The aim of this experiment is to find the biaxial strain in the (001) plane at which ThO2 (fluorite) has a density of 10.484 g/cm³, with a tolerance of 0.030 g/cm³. The runs use PBEsol in the unnamed plane-wave code. The possible settings for a run are limited to -2, -1, 0, +1 and +2 %, so the answer has to be found among these values.

Starting at +2 %, the result is 9.942 g/cm³. The value so far is too low. Since stretching a crystal usually lowers its density, the next run moves to 0 %, which gives 10.218 g/cm³. Assuming a straight-line dependence through the last two runs, the target would be met at about −1.9 %. At −2 %, the nearest available setting, the result is 10.497 g/cm³. This value satisfies the tolerance, so the protocol stops at this point.